For 11 crystals of space group P-3m1, the volume per atom is computed one by one with r2SCAN+rVV10 using the unnamed code, until a value of 25.31 Å³ within 0.60 Å³ is found.

The following table gives the mean atomic mass, already known, for every candidate.

| candidate | mean atomic mass (u) |
|---|---|
| MgMn2O8 | 24 |
| TiAlMoC | 46 |
| AuRhSn2 | 134 |
| NiPtO4 | 53 |
| BaSrSi4 | 56 |
| W2SeS3 | 90 |
| Sr3TaNb2O9 | 52 |
| Sc2Ge2O5 | 35 |
| Au2Ge2Te5 | 131 |
| PtSnTe4 | 137 |
| In2SeS | 85 |

The choice is guided by earlier results for crystals of space group P-3m1, in which the volume per atom is mostly larger where the mean atomic mass is higher.

The search is begun with NiPtO4, for which 10.62 Å³ is obtained.

The value falls short of the target. Next, PtSnTe4 is chosen for its higher mean atomic mass (137 u), and 28.07 Å³ is obtained.

By a straight line through the last two points, the target lies near a mean atomic mass of 124 u. Au2Ge2Te5, with 131 u, comes closest and gives 25.21 Å³.

The crystal looked for is thus identified, its result matching the target of 25.31 Å³.